## Finding the biaxial strain in the (0001) plane that gives TaAs (WC type) a target strain normal to the plane

The task is to find the biaxial strain in the (0001) plane at which TaAs (WC type) has a strain normal to the plane of −2.386 %, to within 0.200 %. The calculations use PBE in GPAW 26.7.0. Only -3, -1.5, +1.5 and +3 % can be chosen as settings for a run.

We begin with +1.5 %, which gives −1.167 %. The value so far is too high. Since a crystal that is stretched in a plane usually gets thinner across it, the next run uses +3 %, which gives −2.265 %. Since this lies within the tolerance, we stop here.